**Screening of crystals of space group C222 for a given effective electron mass**

Target: effective electron mass of 0.64 mₑ (tolerance 0.03 mₑ). Candidates: 12 crystals of space group C222. Method: r2SCAN, VASP, one candidate per run.

Table: minimum direct gap per candidate, from earlier calculations.

```
candidate     minimum direct gap (eV)
Y2Sc5AlN8                        0.58
Hf2GeO6                          5.09
ZnCd3PbTe4Se                     1.08
ZrHfGe2O8                        3.66
Zr2HfTiO8                        3.43
MgZnCd3Te4Se                     1.44
ZnBeCd3Te4Se                     1.40
In6AsP5                          0.87
HfTi3O8                          2.70
Zr2HfSiO8                        3.91
Mg2ZnCd3Te6                      1.80
Hf3TiO8                          3.50
```

Earlier results for crystals of space group C222 show that those with a larger minimum direct gap mostly have a larger effective electron mass. This guides the choice of candidates. First calculated: ZnBeCd3Te4Se, with an effective electron mass of 0.13 mₑ. This is too low, so a crystal with a larger minimum direct gap is next: ZrHfGe2O8, with 3.66 eV. It gives 0.55 mₑ. Linear estimate from the last two results: minimum direct gap ≈ 4.14 eV. Nearest remaining candidate: Zr2HfSiO8 (3.91 eV), result 0.94 mₑ. No untried candidate has a minimum direct gap in the interval from 3.66 eV to 3.91 eV, which is where the results so far and the search rule place the wanted crystal. The search therefore ended without finding it. The closest result was 0.55 mₑ, obtained for ZrHfGe2O8.